Using VASP with PBE+D3(BJ), I looked for the pressure at which the lattice parameter c of AlB7N8 (P-6m2) came to 26.2851 Å, allowing a deviation of 0.2000 Å. The calculations could only be run at 0, 1.5, 3 and 6 GPa.

At 0 GPa, the first result was 26.8738 Å. With the result too high, I used the fact that pressure usually shortens the lattice parameters to pick the side of the next step. 1.5 GPa gave 25.7261 Å. The target of 26.2851 Å could not be reached with the available settings. It sat between the results for the adjacent settings 0 GPa and 1.5 GPa, neither of which was within the tolerance. 1.5 GPa was the closer one, at 25.7261 Å, and linear interpolation suggested about 0.8 GPa.